Question: which of 12 crystals of space group P3m1 has an effective electron mass of 0.14 mₑ, within 0.02 mₑ? The effective electron mass is calculated one candidate at a time with GLLB-SC in GPAW. All geometries come from a prior relaxation with r2SCAN. Each candidate's minimum direct gap is already known from earlier calculations, as listed below.

```
candidate    minimum direct gap (eV)
MgZnSeS                        3.391
InAlSb2                        0.903
Zn5PbTe6                       1.774
ZnBeTe2                        2.832
BeCd2Se3                       1.897
Zn3HgSe4                       0.851
ZnCdSe2                        1.513
TiZnN2                         2.557
ZnCd3Te2Se2                    0.819
Al5InN6                        2.693
Zn6Te3Se2S                     1.021
ZnHgSeS                        0.949
```

Earlier results for crystals of space group P3m1 show that those with a larger minimum direct gap mostly have a larger effective electron mass. This guides the choice of the next candidate.

ZnCd3Te2Se2 is calculated first and gives 0.09 mₑ. Too low. InAlSb2, whose minimum direct gap is 0.903 eV, is larger in minimum direct gap and gives 0.06 mₑ. The result for InAlSb2 moved away from the target, against the rule of thumb. Minimum direct gap is not all that counts. The search continues. To bring the value up, Zn6Te3Se2S is chosen for its larger minimum direct gap (1.021 eV). Result: 0.13 mₑ. This crystal matches the target within the tolerance, which ends the search after three runs.